This section follows a search for the strain along [11-20] under uniaxial stress at which the density of YAuO2 (P6_3/mmc) equals 8.24 g/cm³ within 0.01 g/cm³, using PET-OMAD-S+D3(BJ) in UPET 0.3.1. We cannot choose the setting freely, because runs are possible only at -3, -1.5, 0, +1.5 and +3 %.

A first calculation at -3 % yields 8.50 g/cm³.

Our current result is too high. We know from physics that stretching a crystal usually lowers its density. This points to 0 % as the next setting, and the calculation gives 8.36 g/cm³.

A straight line through the last two runs reaches the target at about +2.6 %. The nearest setting available is +3 %, which gives 8.23 g/cm³.

This is within the tolerance of the target, so the search ends here.